Using r2SCAN in VASP, I search for the strain along [010] under uniaxial stress at which the minimum direct gap of Si2N2O (Cmc2_1) equals 5.364 eV, within 0.007 eV. The geometries were fixed in advance by a relaxation with PBE, and these calculations used them as they were. The settings at which I am able to carry out runs are -2.4, -1.2, 0, +1.2 and +2.4 %.

At -1.2 % the calculation gives 5.473 eV.

Since the result lies above the target and one run says nothing about the direction, I add a run at -2.4 %, which gives 5.498 eV.

Since the last step took me further from the target, the next run is at 0 %, on the other side. It yields 5.443 eV.

From the last two runs, a straight line suggests about +3.4 %. I take +2.4 %, the nearest available setting, which gives 5.366 eV.

The result is close enough to the target, so I end the search after four runs.

Here, in the order in which I made them, are all the runs discussed so far.

```
strain (%)  minimum direct gap (eV)
-1.2                          5.473
-2.4                          5.498
0                             5.443
2.4                           5.366
```